# Finding a crystal with a given volume per atom among crystals of four elements

Which of 14 crystals of four elements has a volume per atom of 12.2 Å³, within 1.0 Å³? We calculate the volume per atom for one candidate at a time, with PET-MAD-S 1.6 in UPET. The mean atomic mass of every candidate is already known. The table lists it.

```
candidate   structure  mean atomic mass (u)
Ti2PtMoSi4         Pm                    62
NbAlPb2O6        Pmm2                    63
Al2GaIn2P5         Cm                    51
Cd5PbTeSe5         Cm                   108
TaW2CN2         P-6m2                    98
AlSbP2Br2        P2/m                    62
CaScSiH         P-6m2                    29
Sr2ZrSnO6        I4/m                    48
Zn5HgTe5S        P3m1                   100
YSc3InN5          R3m                    41
Ti2VCN2          P3m1                    31
CsRbClF        P4/mmm                    68
Na2CuAgI4       P-42m                    91
Zn2Cd2HgS5         Cm                    72
```

Among crystals of four elements, a higher mean atomic mass mostly goes with a larger volume per atom, as earlier results show. This guides our next pick.

1. Zn2Cd2HgS5 goes first. It gives 23.0 Å³.
2. Above the target. Next comes Sr2ZrSnO6, with a lower mean atomic mass of 48 u. It gives 13.6 Å³.
3. We draw a straight line through the last two points. It predicts the target near a mean atomic mass of 44 u. The closest remaining candidate is YSc3InN5 (41 u). Its result is 12.2 Å³.

So this crystal is the one we want. The search ends.